# Target minimum direct gap search in crystals of space group C2

This search goes through 14 crystals of space group C2, calculating the minimum direct gap of each in turn with HSE06@PBE in GPAW 26.7.0, until one reaches 0.9 eV within 0.2 eV. Prior to these calculations, PBE was used to relax the structures. Each candidate's mean atomic mass is known in advance and listed below.

```
candidate   mean atomic mass (u)
HfSi2SnO8                  40.11
Li6TaNbO16                 23.81
Na2TaNbO6                  41.58
HfSi2O6                    36.74
Pb6Te3Se2S                151.33
RbKBi2O4                   75.82
MgHfTa2O8                  57.72
CdHgS2                     94.28
RbLiBi2O4                  71.80
RbNaBi2O4                  73.80
PdPtF8                     45.35
NaLiTaNbO6                 39.98
K2Hg3Ge2S8                 72.11
Sb2AsPO10                  36.39
```

For crystals of space group C2, a higher mean atomic mass has mostly gone with a smaller minimum direct gap in earlier results. The choice is guided by that. Starting with HfSi2SnO8 gives 5.2 eV. Since the result exceeds the target, CdHgS2 follows, with a higher mean atomic mass of 94.28 u, and yields 1.5 eV. That is too high, so a crystal with a higher mean atomic mass is next: Pb6Te3Se2S, whose mean atomic mass is 151.33 u. It gives 0.9 eV. This is the crystal that was looked for. It meets 0.9 eV, and the search needed three runs.